Search among crystals of space group Pa-3 for a chosen band gap

Among 10 crystals of space group Pa-3, one is sought whose band gap lies within 0.1 eV of 0.7 eV. Candidates are calculated one after the other, using PBEsol in FLEUR MaX-R8.1. The geometries used here come from an earlier relaxation with PBE. The mean atomic mass of each candidate is already known and listed below.

\begin{tabular}{lr}
\hline
candidate & mean atomic mass (u) \\
\hline
NiAs2 & 69.51 \\
IrTe2 & 149.14 \\
FeS2 & 39.99 \\
ZnS2 & 43.17 \\
RhTe2 & 119.37 \\
SnO2 & 50.24 \\
TiO2 & 26.62 \\
GeO2 & 34.88 \\
MnTe2 & 103.38 \\
HgS2 & 88.24 \\
\hline
\end{tabular}

Within crystals of space group Pa-3, the band gap is mostly smaller where the mean atomic mass is higher. Earlier results show this trend. It guides which candidate comes next.

The search starts with SnO2. The result is 0.5 eV. This is too low. A crystal with a lower mean atomic mass is next: GeO2, with 34.88 u. It gives 0.7 eV. The search ends with this crystal, after two runs. Its result is within the tolerance.